Here the lattice parameter a of Sb2CO5 (Imm2) should come out at 3.3975 Å, within 0.0030 Å. The unknown is the pressure. We search for it with SevenNet-0+D3(BJ) runs in SevenNet 0.13.0. Bear in mind that the runs are limited to 0, 1.5, 3 and 4.5 GPa.

The first run is at 0 GPa. It gives 3.4209 Å. So far the value is too high. Since pressure usually shortens the lattice parameters, the search moves to 1.5 GPa. The result is 3.4032 Å. Right direction, too small a step. The next run is at 3 GPa, further on, and gives 3.3868 Å. No setting meets the target. The settings 1.5 GPa and 3 GPa are neighbours, and 3.3975 Å falls between their results. Both miss the tolerance. The nearer is 1.5 GPa, with 3.4032 Å. Linear interpolation puts the target at roughly 2.0 GPa.

For reference, the runs are set out below in the order in which they were done.

| pressure (GPa) | a (Å) |
|---|---|
| 0 | 3.4209 |
| 1.5 | 3.4032 |
| 3 | 3.3868 |